**The band gap of crystals of space group P2/m and the search for a target value**

The question is which of 10 crystals of space group P2/m reaches a band gap of 0.450 eV, to within 0.040 eV. Each candidate is calculated in turn using PBE+D3 in SIESTA.

The mean atomic mass is already known for each candidate and is listed in the table below.

| candidate | mean atomic mass (u) |
|---|---|
| Cd4SiSnO8 | 52 |
| BaCaMg4As4 | 57 |
| BaCaMg4Bi4 | 111 |
| BaCaMg4Sb4 | 76 |
| Mg4As2BrCl | 45 |
| InAgI4 | 122 |
| BaCaMg4P4 | 40 |
| BiSbTe2Se | 133 |
| BiSbTe3 | 143 |
| Zn2GaAgO4 | 47 |

The next candidate was chosen using a trend from earlier results for crystals of space group P2/m: a higher mean atomic mass mostly goes with a smaller band gap.

1. BiSbTe3 is calculated first, with a result of 0.209 eV.
2. Because this is too low, we move to a lower mean atomic mass and calculate BaCaMg4Bi4, whose mean atomic mass is 111 u. This gives 0.427 eV.

This crystal meets the target within the tolerance, which ended the search after two runs.